**Reaching a set uniaxial stress in NbB2 (P6/mmm) by varying the strain along [0001] under uniaxial stress**

Goal: find the strain along [0001] under uniaxial stress at which NbB2 (P6/mmm) has a uniaxial stress of -6.2 GPa (±0.6 GPa). All runs used SevenNet-l3i5 in SevenNet. Runs are only available at -2, -1, +1 and +2 %.

First run at -1 %, result -3.1 GPa. More stretching needs more tensile stress. With the current value too high, that points to -2 %, and the run there gives -6.5 GPa. Close enough to -6.2 GPa, so that ends the search after two runs. Between the runs, exactly -6.2 GPa corresponds to about -1.91 % by interpolation.